At what share of Se replaced by Cl does the lattice parameter a of Bi2Se3 (R-3m) reach 4.136 Å, within 0.002 Å? Calculations with MACE-MPA-0+D3(BJ) in MACE answer this. We may pick from 0, 4.76, 8.33 and 16.67 %. No other setting can be run.

We start at 0 %. The result is 4.142 Å.

At the end of the range, the first run gave a value that is too high. That leaves settings on one side only. Next is 4.76 %, which gives 4.137 Å.

This is within the tolerance. The search ends.